For Mg4Ta2O9 (P-3c1), we looked for the biaxial strain in the (11-20) plane at which the in-plane stress was 3.0 GPa, give or take 0.6 GPa. We ran PBEsol in VASP at one setting after another. We restricted ourselves to -2, -1, +1 and +2 %, because no calculations could be carried out at any other setting.

As a starting point we chose +2 %. The result was 5.4 GPa. At this point the value was too high. We knew that more stretching needs more tensile stress, so we chose +1 % as the next setting, on the side that this pointed to. It gave 2.8 GPa. That result fell within the tolerance of the target, and we ended the search after two runs.